Control of the c-axis product of resistivity and mean free path of Ag (hcp) by pressure

Using the unnamed code with PBEsol, we search for the pressure that brings the c-axis product of resistivity and mean free path of Ag (hcp) to 8.70 ×10⁻¹⁶ Ω m² within 0.01 ×10⁻¹⁶ Ω m². Calculations are available only at 0, 1.5, 3 and 4.5 GPa.

Starting at 0 GPa gives 8.75 ×10⁻¹⁶ Ω m². An end setting was tried first, and its result exceeded the target. Settings on one side are left, so 1.5 GPa is run next, yielding 8.70 ×10⁻¹⁶ Ω m². The result lies within tolerance, so the search stops after two runs.